The question was which of 13 films with (111) faces had a surface energy of 2.118 J/m², within 0.050 J/m². It was answered by MACE-MPA-0 calculations in MACE 0.3.16, one candidate after another. Before the search, the mean nearest-neighbour distance of each candidate was already known from earlier calculations:

| candidate | crystal structure | film | mean nearest-neighbour distance (Å) |
|---|---|---|---|
| CoSi2(111) | fluorite | 18.6 Å | 2.31 |
| TiPd3(111) | Cu3Au type | 6.7 Å | 2.73 |
| CeSn3(111) | Cu3Au type | 8.2 Å | 3.20 |
| GaFe3(111) | Cu3Au type | 6.2 Å | 2.54 |
| Cu3Ag(111) | Cu3Au type | 6.4 Å | 2.61 |
| Mg2Pb(111) | antifluorite | 15.9 Å | 2.94 |
| PtSn2(111) | fluorite | 7.4 Å | 2.82 |
| Al3Rh(111) | Cu3Au type | 8.9 Å | 2.59 |
| MnPt3(111) | Cu3Au type | 8.9 Å | 2.75 |
| FeSi2(111) | fluorite | 12.4 Å | 2.29 |
| Ru3Sb(111) | Cu3Au type | 4.5 Å | 2.63 |
| FeNi3(111) | Cu3Au type | 6.1 Å | 2.47 |
| In(111) | bcc | 6.6 Å | 3.19 |

In earlier results for films with (111) faces, those with a larger mean nearest-neighbour distance mostly had a lower surface energy, and this trend guided the search. The search started from TiPd3(111), which gave 1.599 J/m². Being too low, this pointed to a crystal with a smaller mean nearest-neighbour distance. The choice was FeNi3(111), with 2.47 Å, and it gave 2.146 J/m². This crystal satisfied the target within the tolerance, and no further candidates were checked.